The strain along [1-100] under uniaxial stress at which MgSiO3 (R-3) reaches the wanted mean nearest-neighbour distance

I looked for the strain along [1-100] under uniaxial stress at which MgSiO3 (R-3) has a mean nearest-neighbour distance of 1.8146 Å, within 0.0010 Å. The runs used PBEsol in VASP 6.6.1. Keep in mind that the settings are limited to -4.5, -3, -1.5 and 0 %.

I began with a run at 0 %. It came out at 1.8178 Å.
We are too high at this point. It is known that stretching a crystal usually moves its atoms apart. That points to −3 %, which gives 1.8042 Å.
The target sits between what −3 % and 0 % gave. A run at −1.5 %, between them, gave 1.8107 Å.
I could not reach 1.8146 Å. The neighbouring settings −1.5 % and 0 % bracket it, but both results are outside the tolerance. 0 % is closest, with 1.8178 Å. A straight line between them crosses the target near −0.7 %.

For reference, this is the full list of runs in the order they were done.

| strain (%) | mean nearest-neighbour distance (Å) |
|---|---|
| 0 | 1.8178 |
| −3 | 1.8042 |
| −1.5 | 1.8107 |